Aim: among 8 crystals of two elements, find one with a minimum direct gap of 1.67 eV, within 0.10 eV. Candidates are calculated one by one with PBE in CP2K. Before these calculations, each structure was relaxed using r2SCAN. Each candidate's mean atomic mass is known beforehand. The values are as follows.

| candidate | mean atomic mass (u) |
|---|---|
| MgC2 (I4/mmm) | 16.11 |
| ZrO2 (P4_2/nmc) | 41.07 |
| Y2O3 (Pccn) | 45.16 |
| Al2O3 (R3m) | 20.39 |
| Si5Sn3 (P-43m) | 62.07 |
| Au2O3 (Fdd2) | 88.39 |
| SnO2 (Fd-3m) | 50.24 |
| HfO2 (Pnma) | 70.16 |

Earlier results for crystals of two elements show that those with a higher mean atomic mass mostly have a smaller minimum direct gap. This guides the choice here, though the rule is drawn from crystals of two elements only.

The first candidate is MgC2, with a minimum direct gap of 3.62 eV.

That is too high, so next comes a crystal with a higher mean atomic mass: SnO2, at 50.24 u. It gives 1.62 eV.

The crystal matches the target of 1.67 eV, so no further crystals need checking.